## Which of the crystals of space group P4mm meets the maximum zone-centre phonon frequency without LO shift requirement

Which of 12 crystals of space group P4mm has a maximum zone-centre phonon frequency without LO shift of 292.73 cm⁻¹, within 10.00 cm⁻¹? To answer this, the maximum zone-centre phonon frequency without LO shift is calculated with PBEsol in the unnamed code for one candidate after another.

The table below lists the volume per atom of every candidate, taken from earlier calculations.

```
candidate   volume per atom (Å³)
Nb2W2CN                     12.5
BaTiO3                      12.7
TiTaV2Ge2                   14.8
TaAlNiIr                    13.7
TiCo3Rh3Mo                  12.5
TaAlNiCu                    13.2
TiAlCu2                     13.4
TiTaNb2N4                   10.2
ZrAlCuAg                    16.1
TaCuRhRu                    14.0
TaAlCoPt                    13.7
Ni2Ru2SiGe                  12.4
```

Among crystals of space group P4mm, a larger volume per atom has mostly gone together with a lower maximum zone-centre phonon frequency without LO shift in earlier results, and the search uses this to choose the next candidate.

The first candidate is Nb2W2CN, and its maximum zone-centre phonon frequency without LO shift comes out at 650.52 cm⁻¹. That is too high. A candidate with a larger volume per atom is needed, so ZrAlCuAg (16.1 Å³) comes next and gives 289.25 cm⁻¹. The result lies within the tolerance, which makes this the crystal the search set out to find.